# A crystal with the wanted effective electron mass, picked from crystals that contain selenium

Looking for an effective electron mass of 0.124 mₑ within 0.030 mₑ among 15 crystals that contain selenium, calculating one candidate at a time with r2SCAN in VASP.

Below is the minimum direct gap per candidate, as found in earlier calculations.

```
candidate   structure  minimum direct gap (eV)
Cs2CdSe2O6       R-3m                    4.473
Cd4TeSe2S          Cm                    0.886
Ag6SbPSe6          R3                    1.508
MgZnSe2            Cm                    2.604
Pb2SeS         Pmn2_1                    0.690
LiYSeO           P3m1                    2.256
Na3AsSe4        I-43m                    0.923
MgZnSe2          R-3m                    1.184
AlHgAsSe          R3m                    0.671
K3SbSe4           R3c                    1.810
Na3YMgSe4       P-43m                    2.991
NaHSeO4        P2_1/c                    4.427
Rb2CdSe2O6       R-3m                    4.681
Cd6TeSeS4        P3m1                    0.304
AlPSe4            I-4                    1.996
```

For crystals that contain selenium, past results show minimum direct gap and effective electron mass mostly rising together: a larger minimum direct gap, a larger effective electron mass. That steers the search. Starting with MgZnSe2 (R-3m): 0.235 mₑ. The last result is above the target, so the search moves to a smaller minimum direct gap. AlHgAsSe, with 0.671 eV, gives 0.069 mₑ. Going by a linear estimate, the target sits at a minimum direct gap of about 0.841 eV. We ran Cd4TeSe2S (0.886 eV), the closest left, and got 0.105 mₑ. That settles it: this is the crystal we were looking for.